We want the density of Ga3AlN4 (Pm) to be 5.60 g/cm³, within 0.01 g/cm³. The question is which biaxial strain in the (001) plane gives this. Calculations with PBEsol in VASP answer it. Calculations are available only at -3, -2, -1 and 0 %.

We start at 0 %. The result is 5.45 g/cm³. The value so far is too low. We know that stretching a crystal usually lowers its density. So the next setting is −1 %, on the side this points to. It gives 5.52 g/cm³. Draw a straight line through the last two results. It meets the target near −2.1 %. We run at −2 %, the closest setting. The result is 5.60 g/cm³. The run at −2 % gives 5.60 g/cm³, within the tolerance. The answer is −2 %, found after three runs.